## Thickness of a film with (0001) faces and the mean nearest-neighbour distance of Li2AgP (P6_3/mmc)

The question here is at which thickness of a film with (0001) faces the mean nearest-neighbour distance of Li2AgP (P6_3/mmc) comes within 0.0020 Å of 2.4863 Å. I answered it with PBE calculations in VASP. Only the settings 3.8, 7.7, 11.5 and 15.3 Å are open to calculation here.

A first calculation at 7.7 Å gives 2.5194 Å. Since the result is too high and one run cannot show the direction, I ran a second calculation at 15.3 Å. The result is 2.5223 Å.

Wrong direction. On the other side, at 3.8 Å, the result is 2.4872 Å. This is within the tolerance, so I ended the search here.

All runs are collected in the following table in the order in which they were carried out.

```json
[
  {"thickness (Å)": 7.7, "mean nearest-neighbour distance (Å)": 2.5194},
  {"thickness (Å)": 15.3, "mean nearest-neighbour distance (Å)": 2.5223},
  {"thickness (Å)": 3.8, "mean nearest-neighbour distance (Å)": 2.4872}
]
```